## Matching a wanted minimum direct gap within crystals of space group P2_1/m

Out of 11 crystals of space group P2_1/m, we want the one with a minimum direct gap of 3.0 eV, within 0.2 eV. Candidates are calculated in turn with LDA, using SIESTA. The atoms sit where a prior PBEsol relaxation put them. This table gives the known mean atomic mass for every candidate.

```
candidate	mean atomic mass (u)
GeSn2N4	52
Si2GeN4	26
Ag2CO3	46
ZrTiO4	34
Y2Si2O7	31
AgBi2S3Cl	94
HfSi2N4	42
CsPH2O4	29
Sc2GaInN4	41
ZrHfO4	56
ZrSi2N4	29
```

Among crystals of space group P2_1/m, a higher mean atomic mass has mostly gone with a smaller minimum direct gap in earlier results. That guides which candidate we try.

Starting with Si2GeN4, we get 3.8 eV.

Too high. We move to a higher mean atomic mass and take ZrTiO4, with 34 u, which gives 3.3 eV.

From the last two results, a straight line gives a mean atomic mass of about 39 u. Closest among the rest is Sc2GaInN4 at 41 u, which gives 1.3 eV.

So here is where the search ends. Going by the results so far and the rule we searched with, the crystal we want should have a mean atomic mass between 34 u and 41 u. None of the untried candidates falls in that window. The closest we got was ZrTiO4, at 3.3 eV.